### Finding the biaxial strain in the (0001) plane that gives HfNb4C3 (P6_3/mmc) a target density of states near the Fermi level

Using RPBE in SIESTA 5.4.2, I searched for the biaxial strain in the (0001) plane that gives HfNb4C3 (P6_3/mmc) a density of states near the Fermi level of 0.583 states/eV per atom, within 0.005 states/eV per atom. The geometries used here had been relaxed with PBEsol in advance. I can give results for -3, -1.5, 0, +1.5 and +3 % only, since these are the settings at which runs are possible.

Starting at 0 %, I get 0.555 states/eV per atom. The result lies below the target, but the direction is not yet clear from one run, so I try -3 %. That gives 0.510 states/eV per atom.

Drawing a straight line through the last two results, I expect the target at about +1.9 %. At +1.5 %, the nearest setting, I get 0.583 states/eV per atom. This falls within the tolerance, so I ended the search.